Starting from 9 crystals of the WC type, candidates were calculated one by one with PBE in VASP 6.6.1 to find one with a minimum optical phonon frequency of 55.4 cm⁻¹, within 10.0 cm⁻¹. Earlier calculations had already given the mean nearest-neighbour distance for every candidate, as shown in the following table.

\begin{tabular}{lr}
\hline
candidate & mean nearest-neighbour distance (Å) \\
\hline
WSi & 2.5274 \\
MgZr & 3.0554 \\
TiAl & 2.8561 \\
YNb & 3.2089 \\
NiCu & 2.5086 \\
InAg & 2.9935 \\
WN & 2.2054 \\
TaAs & 2.6325 \\
HfGa & 2.9320 \\
\hline
\end{tabular}

Candidates were chosen using a trend seen in earlier results for crystals of the WC type, where a larger mean nearest-neighbour distance mostly came with a lower minimum optical phonon frequency.

The first calculation, for MgZr, gave a minimum optical phonon frequency of 108.7 cm⁻¹.

The result was above the target, and the next candidate was chosen with a larger mean nearest-neighbour distance. This was YNb (3.2089 Å), which gave 61.4 cm⁻¹.

The value was within the tolerance, so this crystal was taken as the result of the search.